The aim is to find the biaxial strain in the (001) plane at which CoNi5Ir2Si8 (Pm) has a mean nearest-neighbour distance of 2.3229 Å, within 0.0010 Å. The mean nearest-neighbour distance is calculated with PBE in VASP 6.6.1. Only the settings 0, +1.5, +3 and +4.5 % are accessible to the calculations.

The first run, at 0 %, gives 2.3085 Å.

With the result too low, the search turns to the side indicated by physics: stretching a crystal usually moves its atoms apart. Accordingly, +3 % is run next and returns 2.3225 Å.

This is within the tolerance of the target, and the search stops after two runs.